Sheets that contain platinum: selection by ionisation energy

Among 10 sheets that contain platinum, one is sought whose ionisation energy lies within 0.090 eV of 6.656 eV. The ionisation energy is obtained candidate by candidate from HSE06@PBE calculations in GPAW 26.7.0. Before these calculations, the structures were relaxed with PBE+D3(BJ).

Earlier calculations give the band gap of every candidate, as set out in the following table.

| candidate | form | band gap (eV) |
|---|---|---|
| PdPtCl4 | 2 layers | 2.441 |
| PtO2 | parallel, O over a deeper O | 3.001 |
| PtSnS4 | 3 layers | 1.855 |
| PtTe2 | turned 180°, Te over Te | 0.617 |
| PtS2 | parallel, S over S | 2.125 |
| HfPtSe4 | 2 layers | 0.979 |
| PtSe2 | parallel, Se over a deeper Se | 0.498 |
| Hf4PtSe2S8 | single layer | 1.607 |
| HfPtS4 | single layer | 1.536 |
| HfPt2Se6 | single layer | 1.226 |

Within sheets that contain platinum, earlier work shows that a higher ionisation energy is mostly found together with a larger band gap, and candidates are chosen accordingly.

1. PtSnS4 is taken first. Its ionisation energy is 6.533 eV.
2. The value lies below the target, so PtS2, whose band gap of 2.125 eV is larger, is calculated next, giving 6.598 eV.

That result is within the tolerance, and this crystal is therefore the one sought.